Using G0W0@PBE in ABINIT, the minimum direct gap of PtSnS4 (P2/m) is calculated at several values of the biaxial strain in the (100) plane until it comes to 1.555 eV, within 0.030 eV. Structural relaxation was done first, with PBE+D3(BJ), and the calculations here were run on the resulting structures. The available settings are -2, -1, 0, +1 and +2 %. Runs at other values are not possible.

A first calculation at −2 % gives 2.158 eV. Next run: 0 %, which gives 1.848 eV. It was chosen because the first run used a setting at one end of the range and gave too high a value, so all remaining candidates lie on one side.

A linear estimate through the two latest runs points to about +1.9 %. Taking the nearest setting, +2 %, we obtain 1.538 eV. The result falls within the tolerance. No further runs are needed.